We now ask at which biaxial strain in its plane the minimum direct gap of GaTe (single layer) reaches 1.69 eV, to within 0.02 eV, and we answer this with calculations using rev-vdW-DF2 in CP2K. In answering this, we are restricted to the settings at which a run can be made, namely -0.75, 0, +0.75 and +1.5 %.

The search opens with a run at -0.75 %, which gives 1.80 eV.

The first run was made at one end of the range of settings, and its value came out too high. Only settings on one side of it are left to try, so we turn next to 0 %, which gives 1.69 eV. That falls within the tolerance, so no further runs are needed, and the search is complete after two runs.